At what biaxial strain in the (0001) plane does NbWS4 (P-6m2) reach a mean nearest-neighbour distance of 2.4416 Å, to within 0.0010 Å? Calculations with PBE+D3(BJ) in GPAW can settle this. The settings available are 0, +1, +2 and +3 %. No other values can be run.

A first calculation at 0 % comes out at 2.4345 Å. The value so far is too low. Since stretching a crystal usually moves its atoms apart, the next setting to try is +1 %, and that gives 2.4417 Å.

That meets the target within the tolerance, and the search ends here. Between the runs, 2.4416 Å itself would be hit at around +0.99 %.